# A worked search: ionisation energy across films with (11-20) faces that contain phosphorus

Among 11 films with (11-20) faces that contain phosphorus, we look for an ionisation energy of 5.478 eV. Anything within 0.090 eV will do. The ionisation energy comes from PBE calculations in VASP, done for one candidate after another. We already know the band gap of every candidate from earlier calculations. Here they are.

| candidate | crystal structure | film | band gap (eV) |
|---|---|---|---|
| Li3P(11-20) | P6_3/mmc | 4.2 Å | 0.83 |
| AlInP2(11-20) | R3m | 10.1 Å | 1.15 |
| CaCuP(11-20) | P6_3/mmc | 6.1 Å | 0.50 |
| Ga5As3P2(11-20) | R3m | 6.0 Å | 0.42 |
| Al5As2P3(11-20) | R3m | 7.9 Å | 1.29 |
| GaIn2As2P(11-20) | P3m1 | 4.2 Å | 1.65 |
| GaInP2(11-20) | R3m | 8.1 Å | 1.41 |
| In3As2P(11-20) | P3m1 | 8.6 Å | 0.92 |
| InBSbP(11-20) | P3m1 | 7.9 Å | 0.79 |
| In2PN(11-20) | P3m1 | 9.7 Å | 0.32 |
| BaCuP(11-20) | P6_3/mmc | 6.3 Å | 0.36 |

We can use a trend seen in films with (11-20) faces that contain phosphorus. Those with a larger band gap mostly have a higher ionisation energy.

1. First up: Al5As2P3(11-20). We get an ionisation energy of 5.575 eV.
2. Since the value exceeds the target, the next candidate should have a smaller band gap. This is AlInP2(11-20), at 1.15 eV, which yields 5.449 eV.

We have found the crystal we were looking for. The search is over.